We search 14 crystals of space group Imm2 for an effective hole mass of 1.250 mₑ, within 0.070 mₑ, calculating one candidate after another with PBEsol in Quantum ESPRESSO.

We already have the minimum direct gap for all candidates from earlier calculations. Here they are.

| candidate | minimum direct gap (eV) |
|---|---|
| Al3GaInP5 | 1.324 |
| Al3In2As3P2 | 1.176 |
| Al5AsP4 | 1.286 |
| Hf2SiGeO8 | 2.425 |
| Zr2SiGeO8 | 2.328 |
| Ti2SiGeO8 | 1.414 |
| AlGa4As4P | 0.888 |
| Al2GaSb2P | 0.512 |
| TaNbAl2O8 | 2.285 |
| Zn6CdO7 | 0.358 |
| Al3Ga2Sb4As | 0.482 |
| AlGa2Sb3 | 0.449 |
| Ta2Sn2Pb4O13 | 1.840 |
| ZnCd2Te2Se | 0.514 |

In earlier results for crystals of space group Imm2, the effective hole mass was mostly larger where the minimum direct gap was larger. This tells us which candidate to try next.

1. The first calculation, for Al3Ga2Sb4As, gives an effective hole mass of 0.115 mₑ.
2. Too low, which points to a larger minimum direct gap. Ta2Sn2Pb4O13, at 1.840 eV, gives 1.246 mₑ.

This is the crystal we were after, found after two runs.